Strain along [001] under uniaxial stress as a control on the volume per atom of SiGe3 (Pmn2_1)

Calculations with PBEsol in VASP are used to determine the strain along [001] under uniaxial stress at which SiGe3 (Pmn2_1) has a volume per atom of 21.833 Å³, to within 0.020 Å³. Calculations are available only at the following settings: -0.75, 0, +0.75 and +1.5 %.

The search opens with a run at 0 %, which gives 21.939 Å³. The current value is too high, and the physics offers a clear guide here: stretching a crystal usually gives it more volume. Following this, the search turns to -0.75 %, where the value is 21.835 Å³. That result is close enough to the target, so no further runs are needed. In total the search took two runs.